The search concerns AuPdSn2 (P-3m1) and asks which strain along [0001] under uniaxial stress brings its transverse strain to 0.26 %, within 0.06 %. The answer is obtained from PET-OMat-S calculations in UPET 0.3.1. Calculations are available only at -1.5, -0.75, +0.75 and +1.5 %.

The first run, at −1.5 %, gives 0.53 %.

The value obtained so far is too high. Since a crystal that is stretched in one direction usually shrinks across it, the next setting is −0.75 %, which gives 0.27 %.

The value is thus close enough to the target of 0.26 %, and the search concludes.